## Finding the biaxial strain in the (0001) plane that gives SiO2 (P3_221) a chosen band gap

The goal is the biaxial strain in the (0001) plane at which SiO2 (P3_221) has a band gap of 7.532 eV, to within 0.008 eV. Each run uses HSE06@PBE in GPAW 26.7.0. All crystal structures had been relaxed with PBE before these calculations. Calculations can be done for -3, -2, -1 and 0 % and for no other setting.

At −2 %, the result is 7.632 eV. The value is too high, and one point gives no direction. A second run at −3 % gives 7.683 eV. A linear estimate from the last two points gives about 0.0 %. We run the closest available setting, 0 %, and get 7.530 eV. Close enough to the target of 7.532 eV. The search ends after three runs.